Finding a match for a specified mean nearest-neighbour distance among crystals that contain manganese

To find a crystal among 12 crystals that contain manganese whose mean nearest-neighbour distance equals 2.4939 Å within 0.0300 Å, we calculated the mean nearest-neighbour distance candidate by candidate using PBE in Quantum ESPRESSO 7.5. The known values of the mean atomic mass for the candidates are collected in the following table.

```
candidate           mean atomic mass (u)
Mn6CuPt5 (Pmmm)                    114.0
ZrMnInAu (P4mm)                    114.5
MnCoPb (P6_3/mmc)                  107.0
Mn3GaC (Pm-3m)                      49.3
MnFeCo3Pd3 (P4mm)                   75.9
MnCd4S5 (P3m1)                      66.5
MnAl3Ni4 (Im-3m)                    46.3
Mn9Ag2IrN3 (P-3m1)                  63.0
VMnP (P4/nmm)                       45.6
Mn2In8CuAu (P422)                  107.4
Li4MnCuO4 (P2/m)                    21.0
CaMnSi (P4/nmm)                     41.0
```

Earlier results for crystals that contain manganese show that those with a higher mean atomic mass mostly also have a larger mean nearest-neighbour distance, and this trend guided the choice among the candidates.

1. The initial calculation, for Mn9Ag2IrN3, gives 2.1439 Å.
2. This is below the target, so we turned to a crystal with a higher mean atomic mass, namely MnCoPb (107.0 u), which gives 2.6563 Å.
3. As the value lies above the target, the search continued with MnFeCo3Pd3, which has a lower mean atomic mass of 75.9 u and gives 2.5259 Å.
4. A straight line through the last two results puts the target at a mean atomic mass of about 68.3 u. Of those left, MnCd4S5 comes nearest (66.5 u), and it gives 2.5235 Å.

This candidate is accordingly the crystal in question, which brought the search to an end.